# Finding a crystal with a set transverse speed of sound among crystals that contain vanadium

Among 9 crystals that contain vanadium, we look for one with a transverse speed of sound of 5.4 km/s within 0.1 km/s. r2SCAN calculations in VASP 6.6.1 handle one candidate after the other. We already know the mean atomic mass of every candidate, as the following table shows.

| candidate | mean atomic mass (u) |
|---|---|
| VO (Pm-3m) | 33 |
| VN (NiAs type) | 32 |
| MgVO2 (C2/m) | 27 |
| MgVSe2 (C2/m) | 58 |
| V3Mo (Fm-3m) | 62 |
| VS (I4_1md) | 42 |
| VIr (P4/mmm) | 122 |
| V2FeMo (Heusler) | 63 |
| V2Ga (I4/mmm) | 57 |

This trend holds for crystals that contain vanadium in earlier results: as the mean atomic mass gets higher, the transverse speed of sound mostly gets lower. It guides which candidate comes next.

We start with V3Mo, whose transverse speed of sound comes out as 2.1 km/s. The result falls short of the target. We pick VN, with a lower mean atomic mass of 32 u, and obtain 5.9 km/s. The last two results, joined by a straight line, point to a mean atomic mass of about 36 u. Of the candidates left, VO lies closest with 33 u. It gives 5.4 km/s. The result falls within the tolerance of the target, so this crystal is the one sought, found after three runs.